One candidate at a time, PET-OMAD-S calculations in UPET give the density of 10 crystals that contain platinum, until one reaches 11.14 g/cm³ within 0.50 g/cm³. For every candidate, the mean atomic mass is known in advance:

| candidate | mean atomic mass (u) |
|---|---|
| PtW (Pmma) | 189.46 |
| CuPtSn2 (Pnnm) | 124.01 |
| Pd2PtSnTe4 (P-1) | 129.63 |
| PtGe2 (P6/mmm) | 113.45 |
| CdPt2Sn (P-6m2) | 155.32 |
| Lu3InPt3Sn2 (Amm2) | 162.49 |
| AlInPt (half-Heusler) | 112.29 |
| PdPt3 (Cmmm) | 172.91 |
| TaPtSi2 (Pmn2_1) | 108.05 |
| PtIr3 (Pmmn) | 192.94 |

For crystals that contain platinum, previous calculations show a trend: the mean atomic mass and the density mostly rise together. A higher mean atomic mass therefore suggests a higher density. For CdPt2Sn, calculated first, the result is 12.97 g/cm³. Too high. The next candidate should have a lower mean atomic mass, so we take CuPtSn2 (124.01 u). Its result is 10.75 g/cm³. That settles the search: this crystal is the one wanted.